Using PBEsol in VASP, we search for the share of As replaced by Sb that gives AlAs (NiAs type) a bulk modulus of 67.20 GPa, within a tolerance of 0.70 GPa. Only the settings 0, 33.3, 66.7, 83.3 and 100 % can actually be computed here.

A first run at 66.7 % comes out at 70.94 GPa.

That is too high, and one run cannot tell us which way to go, so we try 33.3 % next. It gives 79.21 GPa.

From a linear estimate, the target should lie near 82 %. The closest setting available is 83.3 %, giving 68.75 GPa.

That step went the right way but not far enough, so we go further, to 100 %. It gives 67.09 GPa.

This is within the tolerance, and no further runs are needed.

All runs so far, listed in the order they were done:

| share replaced (%) | bulk modulus (GPa) |
|---|---|
| 66.7 | 70.94 |
| 33.3 | 79.21 |
| 83.3 | 68.75 |
| 100 | 67.09 |